Which of 15 crystals that contain nitrogen has a density of 3.799 g/cm³, within 0.400 g/cm³? The density is calculated with PET-OMat-S in UPET 0.3.1, one candidate at a time. The mean atomic mass of each candidate is already known:

| candidate | structure | mean atomic mass (u) |
|---|---|---|
| YSc2AlN4 | Pmmm | 32.7 |
| ZrCrN2 | P-3m1 | 42.8 |
| Hf3Ti2CN4 | R3m | 69.9 |
| Lu3InN4 | P4/mmm | 87.0 |
| HfW5N6 | P-31m | 98.5 |
| HfMoN | Pm | 96.1 |
| Ti2TaN3 | R32 | 53.1 |
| AlIn7AsN7 | Pm | 62.7 |
| V3CN2 | C2/m | 32.1 |
| Nb5C2N3 | P-6m2 | 53.1 |
| Li6Br3N | Fm-3m | 29.5 |
| Zr3N4 | R-3m | 47.1 |
| Ta3CrCN3 | Pm | 81.1 |
| WMoN | P2/m | 97.9 |
| TiSi4GeN8 | I-4 | 24.6 |

The mean atomic mass serves as a guide here, since earlier results for crystals that contain nitrogen show that a higher mean atomic mass mostly comes with a higher density.

Starting with Ta3CrCN3, the density comes out at 12.953 g/cm³. Since that is too high, TiSi4GeN8, with a lower mean atomic mass of 24.6 u, is next. Result: 3.868 g/cm³. This is the crystal that was looked for. Total: two runs.